Out of 12 crystals of space group R3m, we want the one with a minimum direct gap of 0.244 eV, within 0.050 eV. Calculations use SCAN in VASP 6.6.1 and treat one candidate at a time. The crystal structures had been relaxed with r2SCAN before these calculations.

For each candidate we already have the mean atomic mass, which is shown here.

| candidate | mean atomic mass (u) |
|---|---|
| ZnCdO2 | 52.4 |
| ZrGeC2 | 47.0 |
| AlCdSbS | 73.3 |
| ZrSiC2 | 35.8 |
| Al3Ga2As5 | 59.5 |
| HfSiGe4N8 | 43.5 |
| AlGaIn2N4 | 47.8 |
| AlGaIn2P4 | 56.3 |
| AlIn4As3P2 | 77.3 |
| ZnAlSbS | 61.5 |
| CaZnIN | 61.6 |
| AlGaIn2As4 | 78.3 |

In earlier work on crystals of space group R3m, crystals with a higher mean atomic mass mostly had a smaller minimum direct gap. We rely on this trend, within crystals of space group R3m, to pick the next candidate. The first candidate is HfSiGe4N8, and its minimum direct gap comes out as 2.274 eV. The value exceeds the target. Next is AlGaIn2As4, with a higher mean atomic mass, namely 78.3 u. The calculation gives 0.233 eV. This is the crystal that meets the target of 0.244 eV, so the search is complete.